The question taken up next concerns CeGa2PbO6 (R32): which strain along [0001] under uniaxial stress gives it a density of 8.028 g/cm³, to within 0.005 g/cm³? It is settled by calculations with MACE-MPA-0 in MACE. Calculations are available at -2.25, -1.5, -0.75 and 0 % and at no other settings.

Starting at 0 % gives a value of 7.994 g/cm³. So far the result is too low. It is known that stretching a crystal usually lowers its density, and this points the search toward -1.5 %. The value there is 8.062 g/cm³.

According to a straight line through the two most recent results, the target lies at about -0.75 %. Since the nearest setting available is -0.75 %, the next run is made there and gives 8.028 g/cm³. With this result inside the tolerance, the search stops here, having taken three runs.